# Elastic constant C11 of Al4C3 (R-3m) versus biaxial strain in the (0001) plane: search for a target value

The elastic constant C11 of Al4C3 (R-3m) should reach 308 GPa, within 2 GPa. The biaxial strain in the (0001) plane needed for this is found by PBEsol calculations in Quantum ESPRESSO 7.5. Only the settings -0.5, 0, +0.5 and +1 % are accessible to the calculations.

We start at 0 % and obtain 330 GPa. This is too high, and one run does not show which way to go. A second run at +0.5 % gives 319 GPa. Fitting a straight line to the last two runs puts the target near +1.00 %. At +1 %, the nearest available setting, the result is 307 GPa. This is within tolerance of the target, 308 GPa, and the search ends after three runs.